**Locating a target work function within a set of films that contain bismuth**

To find a crystal among 13 films that contain bismuth with a work function of 3.94 eV (within 0.03 eV), candidates were calculated one after another at the PBE level using VASP.

Table entries below give the mean nearest-neighbour distance of each candidate as known from earlier calculations.

| candidate | crystal structure | film | mean nearest-neighbour distance (Å) |
|---|---|---|---|
| NaBi(110) | P4/mmm | 7.3 Å | 3.4121 |
| ZnBi(010) | Pbca | 12.2 Å | 2.6961 |
| LuYBiAs(11-20) | R3m | 8.4 Å | 2.8565 |
| PbBi2Sb(11-20) | – | 9 Å, Pb at the surface | 3.0517 |
| BiSb3Te3Se3(010) | Cm | 6.3 Å | 2.7211 |
| ZnSnBi2(11-20) | R3m | 7.0 Å | 2.8255 |
| PdBi2(001) | C2/m | 11.2 Å | 2.8367 |
| CuBiSeO(100) | P4/nmm | 5.9 Å | 2.3171 |
| PdBiSb(001) | P-1 | 6.3 Å | 2.7787 |
| InAu2BiSb2(11-20) | R3m | 7.0 Å | 2.7668 |
| LaBi3(111) | Cu3Au type | 8.7 Å | 3.4097 |
| AgBiS2(11-20) | R-3m | 6.1 Å | 2.6871 |
| Y2Pt2BiSb(11-20) | R3m | 9.4 Å | 2.7911 |

The choice among the candidates is guided by earlier results for films that contain bismuth, in which a larger mean nearest-neighbour distance mostly came with a smaller work function.

The search starts with PbBi2Sb(11-20), which yields a work function of 3.80 eV. The value lies below the target, and the next candidate, PdBi2(001), has a smaller mean nearest-neighbour distance of 2.8367 Å. It yields 4.11 eV. A linear estimate from the last two results places the target near a mean nearest-neighbour distance of 2.9546 Å. The closest remaining candidate is LuYBiAs(11-20), with 2.8565 Å. It gives 3.93 eV. The search therefore ends with this crystal, which is the one that was sought.